## Which of the crystals of four elements has the wanted minimum direct gap?

Which crystal has a minimum direct gap of 0.69 eV, within 0.10 eV? There are 9 crystals of four elements to choose from. We calculate the minimum direct gap for one at a time, with HISS in the unnamed code. Start with what is known. Earlier calculations give the following mean nearest-neighbour distances for the candidates.

| candidate | mean nearest-neighbour distance (Å) |
|---|---|
| AlGaIn2Te4 (I-42m) | 2.82 |
| AlGa2Ag3O6 (C2/m) | 1.97 |
| ScZnCuSe3 (Cm) | 2.46 |
| Y2TaN3O (Immm) | 2.05 |
| Al2Ag2SeS3 (C2) | 2.35 |
| MgBeSi2As4 (I-4) | 2.35 |
| Zn2AlAuTe4 (I-42m) | 2.64 |
| AlInAu2O4 (R-3m) | 2.04 |
| Zn2SiSnO6 (R3) | 1.85 |

Earlier results for crystals of four elements show that those with a larger mean nearest-neighbour distance mostly have a smaller minimum direct gap. We use this to choose the next candidate.

Start with AlGa2Ag3O6. Its minimum direct gap is 3.35 eV.

This is too high. So we pick a crystal with a larger mean nearest-neighbour distance: ScZnCuSe3, with 2.46 Å. It gives 2.68 eV.

The result lies above the target. So we turn to AlGaIn2Te4, which has a larger mean nearest-neighbour distance of 2.82 Å. Its value is 0.38 eV.

The value falls short of the target. Next is Zn2AlAuTe4, with a smaller mean nearest-neighbour distance, namely 2.64 Å. The calculation gives 2.09 eV.

After four runs, the search ends without a match for 0.69 eV. The mean nearest-neighbour distance we need lies between 2.64 Å and 2.82 Å. This follows from the results and the rule that guided the search. No untried candidate lies in that window. The closest value we found was 0.38 eV, for AlGaIn2Te4.